Looking through films that contain tellurium for a wanted ionisation energy

Candidates: 15 films that contain tellurium. Wanted: an ionisation energy of 4.73 eV, allowing 0.06 eV. Each is calculated in turn with PBEsol in Quantum ESPRESSO 7.5.

Band gap for each candidate, from earlier calculations:

| candidate | crystal structure | film | band gap (eV) |
|---|---|---|---|
| Y4TeSeC2(11-20) | – | 7 Å, Te at the surface | 0.66 |
| Zn2TeSe(100) | Pmn2_1 | 4.1 Å | 2.75 |
| Ge2TeSe(11-20) | R3m | 10.1 Å | 0.53 |
| Bi2TeO2(101) | I4/mmm | 11.4 Å | 0.58 |
| Zn3Cd2Te2S3(11-20) | R3m | 8.2 Å | 1.56 |
| Zn4Te2SeS(11-20) | P3m1 | 8.2 Å | 1.98 |
| ZnCd2Te3(11-20) | P3m1 | 4.5 Å | 2.10 |
| Pb5Te4Se(11-20) | R-3m | 9.0 Å | 0.83 |
| CdHg2Te3(010) | Imm2 | 6.9 Å | 1.00 |
| PbTe(001) | rock salt | 9.6 Å | 0.75 |
| Pb4TeSe2S(100) | C2/m | 7.1 Å | 0.21 |
| LiAuTe4(010) | P2/c | 13.1 Å | 0.48 |
| Pb4Te2SeS(010) | C2/m | 11.0 Å | 0.17 |
| Mg5TeS4(100) | I-4m2 | 6.2 Å | 1.81 |
| HgTe(100) | zinc blende | 9.2 Å | 0.60 |

In earlier results for films that contain tellurium, a higher ionisation energy was mostly found together with a larger band gap. This steers the choice.

Started with LiAuTe4(010). Its ionisation energy comes out at 4.22 eV.

Result below target. Next candidate CdHg2Te3(010), whose band gap of 1.00 eV is larger. It gives 5.09 eV.

The last two results, joined by a straight line, meet the target at a band gap of about 0.78 eV. Of the remaining crystals, PbTe(001) (0.75 eV) is closest. It gives 4.54 eV.

Linear estimate from the last two results: target near a band gap of 0.84 eV. Closest remaining candidate is Pb5Te4Se(11-20) (0.83 eV). Result: 4.76 eV.

Match found: this is the crystal that was looked for. Search closed.